Using HSE06 in VASP 6.6.1, I searched for the strain along [100] under uniaxial stress that brings the transverse strain of BaMoO4 (I4_1/a) to −0.57 %, within 0.10 %. The settings are limited to -3, -1.5, +1.5 and +3 %, so any run has to use one of them.

The first run, at +3 %, gave −1.07 %. The value so far is too low. Since a crystal that is stretched in one direction usually shrinks across it, I moved to +1.5 %, which gave −0.54 %. Since this lies within the tolerance, no further runs were needed. The search took two runs in total. Exactly −0.57 % would be reached at about +1.58 %, by interpolation between the runs.